## Finding the pressure at which TiCu (P4/nmm) reaches a target density

We look for the pressure at which TiCu (P4/nmm) has a density of 6.56 g/cm³. A difference of 0.01 g/cm³ is allowed. The runs use PBE in SIESTA. Only a fixed set of settings can be used. These are 0, 1.5, 3 and 6 GPa.

The first run, at 0 GPa, gives 6.43 g/cm³.

So far the result is too low. Because pressure raises the density, the next setting is 1.5 GPa. It gives 6.50 g/cm³.

By a straight line through the last two runs, the target lies near 2.8 GPa. The nearest setting is 3 GPa. It yields 6.57 g/cm³.

It is within the tolerance. So three runs were enough to reach the target.